Setting the effective electron mass of NaLiTaNbO6 (R3) through the biaxial strain in the (0001) plane

The task is to find the biaxial strain in the (0001) plane at which NaLiTaNbO6 (R3) has an effective electron mass of 1.10 mₑ, within 0.01 mₑ. I use vdW-DF-cx calculations in SIESTA for it. Keep in mind that the setup allows -0.75, 0, +0.75 and +1.5 % and nothing else.

The first result, at +0.75 %, is 1.02 mₑ. Too low so far, and one point does not show which way to move. A second run at +1.5 % gives 0.99 mₑ. From the last two runs, a linear estimate gives about -1.25 %. The nearest available setting is -0.75 %, and there I get 1.09 mₑ. That is within the tolerance, and the search stops here.